The aim was to find the number of layers for which ZrS2 (CdI2 type) has an ionisation energy of 6.34 eV, to a tolerance of 0.01 eV. Calculations were carried out with LDA in Quantum ESPRESSO 7.5. Runs are available at 1, 2, 3 and 5 layers and at no other settings.

The first calculation, at 1 layer, gave 6.50 eV. An extreme setting was used for the first run, and its value exceeded the target. The remaining candidates therefore all lay to one side of it. Moving to 3 layers gave 6.45 eV. The last step moved in the right direction but not far enough, so the next calculation was made further on, at 5 layers. It gave 6.34 eV. The result is within the tolerance, and no further runs were needed. In total the search took three runs.